For SnS2 (CdI2 type), the question is what pressure gives a band gap of 1.38 eV, within 0.03 eV. Runs at different settings were calculated in PySCF 2.15.1 with HSE06. The crystal structures used here had been relaxed beforehand with a different method, PBE+D3(BJ). It should be kept in mind that runs are possible only at 0, 1.5, 3, 4.5 and 6 GPa.

A first run is made at 0 GPa, and it gives 1.89 eV. Since the first result was too high and it came from the setting at the very end of the range, the search had to move in the only direction left. This led to 1.5 GPa, which gave 1.70 eV. Drawing a straight line through the last two results puts the target at about 4.0 GPa. The closest available setting is 4.5 GPa, and there the value is 1.47 eV. A linear estimate from the last two runs gives about 5.7 GPa. The next run is therefore made at 6 GPa, the nearest available setting, and gives 1.39 eV. The result is within the tolerance, so the search is complete after four runs.

For reference, the runs described so far are summarised below in the order in which they were done.

| pressure (GPa) | band gap (eV) |
|---|---|
| 0 | 1.89 |
| 1.5 | 1.70 |
| 4.5 | 1.47 |
| 6 | 1.39 |